For LiAgBrCl (P4/mmm), the biaxial strain in the (100) plane is sought at which the band gap comes to 1.01 eV, with a tolerance of 0.01 eV. Each run uses PBE as implemented in GPAW. The available runs are restricted to the settings -2.4, -1.2, 0, +1.2 and +2.4 %.

The search starts at 0 %, where the result is 1.06 eV.

The value is too high, but one run alone does not indicate the direction of change, so a second run follows at −1.2 %, giving 1.01 eV.

This lies within the tolerance, and the search is complete after two runs.